## Biaxial strain in the (0001) plane as a means of setting the volume per atom of MoP (WC type)

This page records a search for the biaxial strain in the (0001) plane that brings the volume per atom of MoP (WC type) to 15.341 Å³ (tolerance 0.050 Å³), using optB88-vdW as implemented in SIESTA. Runs can be carried out at -2.4, -1.2, 0, +1.2 and +2.4 % and at no other settings.

A first calculation at +1.2 % gives a value of 15.068 Å³.

So far the value is too low. It is known that stretching a crystal usually gives it more volume. The search therefore continues with +2.4 %, and the result is 15.317 Å³. The result is within the tolerance, so no further runs are needed. The search required two runs in total.